To see at which share of Ca replaced by Mg CaF2 (fluorite) attains a density of 3.56 g/cm³, within 0.01 g/cm³, we run a sequence of calculations with LDA in SIESTA. We should keep in mind that runs can only be made at the following settings: 0, 25, 50, 75 and 100 %.

The first run, at 25 %, gives 3.44 g/cm³. That is too low, and from one run we cannot tell which way to go. So we try 75 % as well, which gives 3.51 g/cm³. The step helped but fell short, so we push on to 100 %, which yields 3.56 g/cm³. That meets the tolerance, and we can stop after three runs.